Finding the biaxial strain in the (0001) plane at which Hg2SeS (P3m1) attains a chosen volume per atom

This section concerns the biaxial strain in the (0001) plane needed for the volume per atom of Hg2SeS (P3m1) to reach 27.389 Å³, within a tolerance of 0.050 Å³. I ran r2SCAN calculations in the unnamed plane-wave code at successive settings. Calculations can be carried out only at the following settings: -3.6, -2.4, -1.2 and 0 %.

I started the search at 0 %, which gave 27.773 Å³.

It is known that stretching a crystal usually gives it more volume. As my value so far was too high, I moved to −2.4 %, where the calculation gave 27.060 Å³.

A linear estimate from the last two runs places the target near −1.3 %. I therefore ran at −1.2 %, the closest setting available, and obtained 27.416 Å³.

This is close enough to 27.389 Å³ to fall within the tolerance, so no further runs were needed.